Search among crystals that contain calcium for a wanted density of states near the Fermi level

Target density of states near the Fermi level 1.231 states/eV per atom, tolerance 0.030 states/eV per atom, among 11 crystals that contain calcium. Calculations one candidate at a time, PBEsol in VASP. Mean nearest-neighbour distance of each candidate, from earlier calculations:

```
candidate	structure	mean nearest-neighbour distance (Å)
CaIn2SiGe	I4mm	2.765
CaMn2Sb2	P-3m1	2.706
Ca2ScVO6	P4/mmm	2.042
CaHfFe4	F-43m	2.593
CaPd2Si2	I4/mmm	2.564
BaCaTa2O6	I-42m	2.161
CaIn2	cubic Laves	3.206
CaIn2Sn	P4/mmm	3.249
SrCa	Pmma	3.975
CaLi2ZrAs4	P4mm	2.669
Ca2HfRuO6	I4/m	2.069
```

Among crystals that contain calcium, those with a larger mean nearest-neighbour distance have mostly had a higher density of states near the Fermi level in earlier results. The choice follows this trend.

First candidate: CaIn2, with a density of states near the Fermi level of 0.505 states/eV per atom.

Since the value is below the target, SrCa follows, with its larger mean nearest-neighbour distance of 3.975 Å. It gives 1.240 states/eV per atom.

This crystal meets the target within tolerance, found after two runs. End of search.